# Screening crystals with the half-Heusler structure that contain silicon by band gap

Using r2SCAN in Quantum ESPRESSO, we work through 8 crystals with the half-Heusler structure that contain silicon, one at a time, in search of a band gap of 1.568 eV within 0.060 eV. The crystal structures come from an earlier relaxation with PBEsol. Each candidate comes with a known mean atomic mass, collected in the table below.

| candidate | mean atomic mass (u) |
|---|---|
| NiRuSi | 63 |
| NiIrSi | 93 |
| ZrPtSi | 105 |
| HfPtSi | 134 |
| VCoSi | 46 |
| CoNiSi | 49 |
| TiPtSi | 90 |
| NiPdSi | 64 |

The choice follows a trend from earlier results for crystals with the half-Heusler structure that contain silicon: where the mean atomic mass is higher, the band gap is mostly larger as well.

The first candidate is NiIrSi, and its band gap comes out as 0.000 eV. The result is too low. A higher mean atomic mass points to HfPtSi, with 134 u, and the calculation gives 1.554 eV. This crystal is the one the search looks for, so it ends here.